The aim was to find which of 11 films that contain mercury has an ionisation energy of 5.57 eV, within 0.06 eV. Candidates were calculated one after another using PBEsol in Quantum ESPRESSO. For each candidate, the band gap has been calculated previously. The values are collected below.

| candidate | crystal structure | film | band gap (eV) |
|---|---|---|---|
| HgS(110) | zinc blende | 8.3 Å | 0.67 |
| MgHg2SeS2(11-20) | P3m1 | 4.2 Å | 2.28 |
| HgTe(100) | zinc blende | 6.9 Å | 0.73 |
| MgZnHgS3(11-20) | P3m1 | 4.0 Å | 2.76 |
| Mg3Hg2SeS4(11-20) | R3m | 6.2 Å | 1.69 |
| Zn2HgSeS2(100) | Imm2 | 5.9 Å | 1.61 |
| ScGaHgO4(11-20) | R3m | 6.7 Å | 1.67 |
| CdHgS2(10-10) | P6_3mc | 3.6 Å | 1.16 |
| MgHg2Te2S(100) | Imm2 | 6.7 Å | 0.63 |
| Hg2TeSe(010) | Pmc2_1 | 7.7 Å | 0.40 |
| Hg2P3Cl(001) | C2/c | 3.7 Å | 1.90 |

The search is guided by a trend seen in earlier results for films that contain mercury. In these, a larger band gap is mostly accompanied by a higher ionisation energy.

For the first candidate, Mg3Hg2SeS4(11-20), the ionisation energy came out as 5.65 eV. With the result above the target, we turned to Zn2HgSeS2(100), whose band gap of 1.61 eV is smaller. It yielded 5.72 eV. For Zn2HgSeS2(100), the result went in the wrong direction. The band gap alone therefore does not settle the outcome. Since the value was above the target, we chose a crystal with a smaller band gap. The choice was CdHgS2(10-10), at 1.16 eV, which gave 5.55 eV. It is therefore the crystal that was looked for. The search required three runs.